### Share of Fe replaced by Zn needed for the target lattice parameter a of Fe7Co (Im-3m)

We look for the share of Fe replaced by Zn at which Fe7Co (Im-3m) has a lattice parameter a of 5.598 Å, within 0.003 Å. All runs use PBEsol in Quantum ESPRESSO. Only the settings 0, 3.57, 7.14 and 14.29 % are available for runs.

Run 1 at 3.57 % gives 5.607 Å. Too high. One point gives no direction, so the second run is at 14.29 %, giving 5.652 Å.

The last two runs, joined by a straight line, point to about 1.4 %. The nearest setting available is 0 %, which gives 5.598 Å. That lies within tolerance of the target of 5.598 Å. The search ends after three runs.